# Finding the biaxial strain in the (001) plane at which ZrTiSnPbO6 (Imm2) reaches a given mean nearest-neighbour distance

The task is to determine at which biaxial strain in the (001) plane the mean nearest-neighbour distance of ZrTiSnPbO6 (Imm2) comes to 2.0046 Å within 0.0020 Å. Each run is an r2SCAN calculation in VASP 6.6.1. Only the settings -2.4, -1.2, 0, +1.2 and +2.4 % are open to calculation, so the search proceeds over this list alone.

Our first run is made at -1.2 %, and it gives 2.0139 Å. So far the value is too high. Since stretching a crystal usually moves its atoms apart, the next setting should lie on the side that corrects this, and we therefore try -2.4 %, which gives 2.0052 Å. This falls within the tolerance, and with it the search ends after two runs in all.